Selecting from crystals that contain arsenic by volume per atom

The question is which of 12 crystals that contain arsenic has a volume per atom of 31.92 Å³ to within 0.40 Å³. The volume per atom is obtained candidate by candidate from r2SCAN calculations in the unnamed plane-wave code. The table below gives the mean atomic mass of each candidate, which is already known.

```
candidate,structure,mean atomic mass (u)
GaB5Sb3As3,Cm,59
Ga4In4As7P,Pm,81
Mg3As2,Pn-3m,45
Ga2In5As7,R3m,88
Ga3InSbAs3,Cm,84
Ga5SbAsP3,R3m,64
AlGa2As2N,P3m1,55
MgSnAsP,R3m,62
Al6Sb2AsP3,P3m1,48
Ga4As2PN,R3m,59
Al5GaAs3N3,P3m1,39
In2SbAs,Pmn2_1,107
```

For crystals that contain arsenic, earlier results indicate that the mean atomic mass and the volume per atom mostly rise together, with a higher mean atomic mass going with a larger volume per atom. We let this guide the search.

Beginning with Ga4As2PN, we find a volume per atom of 19.18 Å³. The value is too low. A higher mean atomic mass should help, so we take In2SbAs, whose mean atomic mass is 107 u, and obtain 31.74 Å³. This is the crystal we were looking for, so the search ends here after two runs.